Searching crystals that contain indium for a target minimum optical phonon frequency

To find which of 12 crystals that contain indium reaches a minimum optical phonon frequency of 25.0 cm⁻¹ within 3.0 cm⁻¹, calculations with PBEsol in VASP 6.6.1 are made candidate by candidate. Listed below is the bulk modulus of each candidate, taken from earlier calculations.

```
candidate     structure  bulk modulus (GPa)
In4Sb3P           P-43m               47.53
Ga4InAs2P3           Cm               74.19
In3AsP2           P-4m2               63.04
GaIn4As3P2          R3m               60.81
In2Ni3Sb         P6/mmm              123.14
Al2Ga3InN6        P-4m2              182.09
Al3In2As5          Imm2               65.02
V2InN          P6_3/mmc              172.21
ScInCu2O4         P-3m1              141.22
Ga2In3Sb2As3        R3m               52.67
GaInO3              R3c              175.25
Ta3InC            Pm-3m              213.85
```

Earlier results for crystals that contain indium show that those with a higher bulk modulus mostly have a higher minimum optical phonon frequency, which guides the choice among these candidates.

To begin with, Al3In2As5 is calculated and yields 45.1 cm⁻¹. With the result above the target, Ga2In3Sb2As3 is chosen for its lower bulk modulus of 52.67 GPa. It gives 24.9 cm⁻¹. After two runs, Ga2In3Sb2As3 gives 24.9 cm⁻¹ and meets the target.